# A target elastic constant C44 among crystals that contain hafnium

This entry looks for an elastic constant C44 of 194.01 GPa, to within 6.00 GPa, among 16 crystals that contain hafnium, calculating one candidate at a time with PET-OMAD-S in UPET 0.3.1.

Known mean nearest-neighbour distances of the candidates, taken from earlier calculations:

<table>
<tr><th>candidate</th><th>mean nearest-neighbour distance (Å)</th></tr>
<tr><td>ZrHfN2 (I4_1/amd)</td><td>2.238</td></tr>
<tr><td>HfInCu2 (Heusler)</td><td>2.736</td></tr>
<tr><td>ZrHf (R-3m)</td><td>3.138</td></tr>
<tr><td>HfSO (P2_13)</td><td>2.227</td></tr>
<tr><td>Li2HfMoO6 (R3)</td><td>1.936</td></tr>
<tr><td>HfNi2Si2 (I4/mmm)</td><td>2.368</td></tr>
<tr><td>ZrHfTi2N4 (R3m)</td><td>2.168</td></tr>
<tr><td>ZrHf4C5 (R-3m)</td><td>2.307</td></tr>
<tr><td>Hf4CN (I-4m2)</td><td>2.213</td></tr>
<tr><td>Zr3Hf (Cu3Au type)</td><td>3.146</td></tr>
<tr><td>Hf4Ti2CN5 (P-3m1)</td><td>2.199</td></tr>
<tr><td>HfNb3N4 (Pm-3m)</td><td>2.203</td></tr>
<tr><td>Zr2Hf2Ti3N7 (R3m)</td><td>2.181</td></tr>
<tr><td>ZrHfGe2 (P4/mmm)</td><td>2.693</td></tr>
<tr><td>HfMo2N3 (P-3m1)</td><td>2.167</td></tr>
<tr><td>HfSi5N8 (F-43m)</td><td>1.859</td></tr>
</table>

Guiding the choice: in earlier results for crystals that contain hafnium, those with a larger mean nearest-neighbour distance mostly had a lower elastic constant C44.

First candidate: HfSO, with an elastic constant C44 of 60.29 GPa. Too low. Next is HfSi5N8, which has a smaller mean nearest-neighbour distance (1.859 Å), giving 190.30 GPa. This is the crystal we were looking for, so the search stops here.